The question is which of 16 crystals that contain indium has a Debye temperature of 299.11 K, within 20.00 K. We calculate the Debye temperature one candidate at a time with PBE in the unnamed code.

We already have the mean nearest-neighbour distance of every candidate from earlier calculations. The table sums it up.

```json
[
  {"candidate": "GaInN2 (P-4m2)", "mean nearest-neighbour distance (Å)": 2.039},
  {"candidate": "Y2Sc3In3N8 (Pmm2)", "mean nearest-neighbour distance (Å)": 2.305},
  {"candidate": "Li7InO4 (C2/m)", "mean nearest-neighbour distance (Å)": 1.866},
  {"candidate": "InAs (rock salt)", "mean nearest-neighbour distance (Å)": 2.874},
  {"candidate": "Al2Ga3InN6 (Cm)", "mean nearest-neighbour distance (Å)": 1.941},
  {"candidate": "Al5InSbAs3P2 (P1)", "mean nearest-neighbour distance (Å)": 2.461},
  {"candidate": "In2CuAg4Pd (Pmm2)", "mean nearest-neighbour distance (Å)": 2.844},
  {"candidate": "ScInO3 (R3c)", "mean nearest-neighbour distance (Å)": 2.091},
  {"candidate": "In2SbP (R-3m)", "mean nearest-neighbour distance (Å)": 2.856},
  {"candidate": "Y2AlIn5 (I4/mmm)", "mean nearest-neighbour distance (Å)": 3.240},
  {"candidate": "In2AsP (P-4m2)", "mean nearest-neighbour distance (Å)": 2.615},
  {"candidate": "MgIn3 (I4/mmm)", "mean nearest-neighbour distance (Å)": 3.257},
  {"candidate": "InCu2Ag (P4/mmm)", "mean nearest-neighbour distance (Å)": 2.779},
  {"candidate": "AlInBiP (R3m)", "mean nearest-neighbour distance (Å)": 2.532},
  {"candidate": "AlInSbP (R3m)", "mean nearest-neighbour distance (Å)": 2.509},
  {"candidate": "Li2In (Cmcm)", "mean nearest-neighbour distance (Å)": 2.829}
]
```

Earlier work on crystals that contain indium gives a useful rule of thumb: larger mean nearest-neighbour distance, mostly lower Debye temperature. That is what steers the next pick.

1. Starting with InAs, we get a Debye temperature of 226.08 K.
2. Below target, so on to In2AsP, where the mean nearest-neighbour distance is smaller (2.615 Å). It gives 257.17 K.
3. Linear estimate from the last two results: a mean nearest-neighbour distance of about 2.266 Å. Among the candidates left, Y2Sc3In3N8 is closest (2.305 Å) and gives 577.92 K.
4. A straight line through the last two results puts the target at a mean nearest-neighbour distance of about 2.574 Å. Of the crystals left, AlInBiP comes nearest, at 2.532 Å, and it gives 227.29 K.
5. A linear estimate from the last two points lands at about 2.486 Å for mean nearest-neighbour distance. The closest remaining candidate is AlInSbP (2.509 Å), which gives 282.25 K.

That matches the target of 299.11 K, and the search ends with this crystal.